## Biaxial strain in the (001) plane as a control on the density of Si3Ge3Sn2 (Pm)

Our target is a density of 4.41 g/cm³ for Si3Ge3Sn2 (Pm), within 0.02 g/cm³. We vary the biaxial strain in the (001) plane and calculate each setting with PBE in CP2K. Here the calculation accepts only a few settings, namely -2.4, -1.2, 0, +1.2 and +2.4 %.

Our first setting is 0 %. It gives 4.38 g/cm³.

So far the result is too low. We know that stretching a crystal usually lowers its density. This points us to -2.4 %, and the run there gives 4.55 g/cm³.

The target lies between the results at -2.4 % and 0 %, so we run next at -1.2 %, between the two. It gives 4.46 g/cm³.

We find no setting within the tolerance. The results for -1.2 % and 0 % enclose the target, 4.41 g/cm³, and 0 % lies closest at 4.38 g/cm³. Drawing a straight line between the two, we estimate the target at about -0.5 %.